We sought the pressure at which the density of VC (rock salt) reaches 6.122 g/cm³, within 0.020 g/cm³, using LDA calculations in GPAW 26.7.0. The calculations are limited to 0, 5, 10, 15 and 20 GPa.

At 20 GPa, the first calculation gave 6.439 g/cm³. So far the result is too high. It is known that pressure raises the density. The search therefore moves to 10 GPa. There the value is 6.281 g/cm³. The last two runs define a straight line that meets the target at roughly -0.1 GPa. The nearest setting we could use was 0 GPa, and it gave 6.111 g/cm³. This meets the tolerance. In total, the search required three runs.